## Solving for biaxial strain in its plane at a prescribed mean nearest-neighbour distance of WMoS4 (single layer)

We seek the biaxial strain in its plane that brings the mean nearest-neighbour distance of WMoS4 (single layer) to 2.4012 Å, within 0.0010 Å, using PET-MAD-S 1.6 calculations in UPET 0.3.1. Restriction: the setting is limited to -1.5, -0.75, 0, +0.75 and +1.5 %.

Starting at 0 %: 2.4078 Å.

It is known that stretching a crystal usually moves its atoms apart. With the value too high, the search moves to −0.75 %, which gives 2.4016 Å.

That meets the target of 2.4012 Å within the tolerance, so no further run is needed.